### Matching a desired effective electron mass across crystals of space group P-4m2 that contain nitrogen

To find which of 9 crystals of space group P-4m2 that contain nitrogen reaches an effective electron mass of 0.61 mₑ within 0.02 mₑ, the candidates are calculated one after another with CP2K 2026.2 at the PBE level. As a starting point, the band gap of every candidate is available from earlier calculations, and these values are given in the following table.

\begin{tabular}{lr}
\hline
candidate & band gap (eV) \\
\hline
YGaN2 & 0.391 \\
RbCaScN2 & 1.167 \\
KLiSnN2 & 0.531 \\
InBN2 & 0.674 \\
ScInN2 & 1.197 \\
RbScCdN2 & 0.368 \\
KLiZrN2 & 1.975 \\
LuSbN2F2 & 0.375 \\
ScAlN2 & 2.163 \\
\hline
\end{tabular}

The choice of candidates was guided by earlier results for crystals of space group P-4m2 that contain nitrogen, in which a larger band gap is mostly accompanied by a larger effective electron mass.

Beginning with ScAlN2, one obtains an effective electron mass of 0.64 mₑ. The value lies above the target, which points to a candidate whose band gap is smaller. For KLiZrN2, with 1.975 eV, the result is 0.61 mₑ. This value matches the target of 0.61 mₑ within the tolerance, so this crystal is the one sought.